At which share of Sc replaced by Ga does the longitudinal speed of sound of Sc2GeO5 (C2/c) reach 7.542 km/s, within 0.050 km/s? Calculations with MACE-MPA-0 in MACE 0.3.16 answer this. Calculations can be run at 0, 33.3, 41.7, 91.7 and 100 % only.

First run at 91.7 %: 6.517 km/s. Too low, with no direction known from one run. A second run at 100 % yields 6.480 km/s. The change was in the wrong direction. A run at 41.7 % yields 6.965 km/s. The step moved toward the target but fell short. At 0 % the result is 7.528 km/s. The result is within the tolerance, and the search stops.